The question is which of 14 crystals that contain oxygen has a minimum direct gap of 7.24 eV, within 0.20 eV. I calculate the minimum direct gap for one candidate at a time with HSE06 in Quantum ESPRESSO 7.5. For the structures, I used those obtained earlier by relaxation with PBE. The table lists the known mean atomic mass of each candidate.

| candidate | mean atomic mass (u) |
|---|---|
| SrZrO3 (cubic perovskite) | 45 |
| CsLuS2O8 (C2/m) | 42 |
| BaTiO3 (Amm2) | 47 |
| Lu2O3 (P-3m1) | 80 |
| MgO (rock salt) | 20 |
| Y2O3 (P-3m1) | 45 |
| CaTiO3 (Amm2) | 27 |
| AlPO4 (P2_1) | 20 |
| BaTiO3 (cubic perovskite) | 47 |
| BaO (P4/nmm) | 77 |
| KNbO3 (R3m) | 36 |
| SrTiO3 (Amm2) | 37 |
| BaO (rock salt) | 77 |
| Sr2ScTaO6 (Pmm2) | 50 |

In earlier results for crystals that contain oxygen, the ones with a higher mean atomic mass have mostly shown a smaller minimum direct gap. This guides which candidate I try next.

1. I begin with BaO (P4/nmm) and obtain a minimum direct gap of 4.27 eV.
2. The value is below the target. I move to KNbO3, whose mean atomic mass is lower (36 u), and obtain 4.73 eV.
3. With the result below the target, I go to a lower mean atomic mass and calculate AlPO4 (20 u). It gives 7.15 eV.

With this crystal the target is met, and I end the search after three runs.